Screening crystals of four elements for a target mean nearest-neighbour distance

We search 13 crystals of four elements for a crystal with a mean nearest-neighbour distance of 2.164 Å, accepting deviations up to 0.040 Å. Each candidate is calculated separately with MACE-MPA-0 in MACE.

For every candidate the mean atomic mass is known in advance, and it is given in the table below.

```
candidate     structure  mean atomic mass (u)
Mn2AlGaGe2         P4mm                    59
K2LiOs2O6           R-3                    51
In3Ag2Au3Pd4       Imm2                   131
Na3AsH6O7            R3                    15
MnFeCo3Pd3         P2/m                    76
LiTa2AgO6            R3                    57
MgScSe2I          I-4m2                    71
HfTa2Nb2C5         R-3m                    79
In4Sb2AsP            Cm                   101
ZnCdSb2O7          Imma                    48
Al2B4PN5           P3m1                    17
La4BiSbO4        P4/nmm                    95
ZrHfTiN3           C2/c                    60
```

Earlier results for crystals of four elements show that those with a higher mean atomic mass mostly also have a larger mean nearest-neighbour distance, and this guides the choice of the next candidate.

For MnFeCo3Pd3, with which the search opens, the result is 2.603 Å. Because the last result is too high, we move to ZnCdSb2O7, whose mean atomic mass of 48 u is lower. The calculation yields 2.040 Å. To raise the value toward the target, a crystal with a higher mean atomic mass is chosen next: Mn2AlGaGe2, at 59 u, which gives 2.493 Å. By a straight line through the last two results, the target lies near a mean atomic mass of 51 u. K2LiOs2O6 comes closest among the rest (51 u) and gives 2.157 Å. This crystal thus meets the target within the tolerance, which concludes the search after four runs.